### Which strain along [110] under uniaxial stress gives KCdSb (P4/nmm) the uniaxial stress I want

To find the strain along [110] under uniaxial stress at which the uniaxial stress of KCdSb (P4/nmm) comes to −0.564 GPa, give or take 0.050 GPa, I did a series of r2SCAN runs in VASP 6.6.1. The only settings available for runs are -1.5, -0.75, +0.75 and +1.5 %.

I started at −0.75 %, which gives −0.277 GPa. The result so far is too high. Since more stretching needs more tensile stress, I moved to −1.5 %, which gives −0.582 GPa. This lies within the tolerance, which ends the search after two runs. An interpolation between the runs puts exactly −0.564 GPa at about −1.456 %.